### Effect of biaxial strain in the (001) plane on the minimum direct gap of SiO2 (C2/c)

At which biaxial strain in the (001) plane does the minimum direct gap of SiO2 (C2/c) reach 6.10 eV, within 0.02 eV? Calculations with optB88-vdW in VASP 6.6.1 answer this question. Before these calculations, all structures had been relaxed with PBEsol. Runs are restricted to -4.5, -3, -1.5 and 0 %, and no intermediate settings can be computed.

Starting at 0 %, the calculation yields 5.93 eV.

Because the opening run already used the outermost setting and came out too low, the search could move in one direction only. The next run used -3 %, with the result 6.21 eV.

Drawing a straight line through the last two results puts the target near -1.8 %, so the next run is at -1.5 %. It gives 6.09 eV.

Since the result falls within the tolerance of the target, the search ends.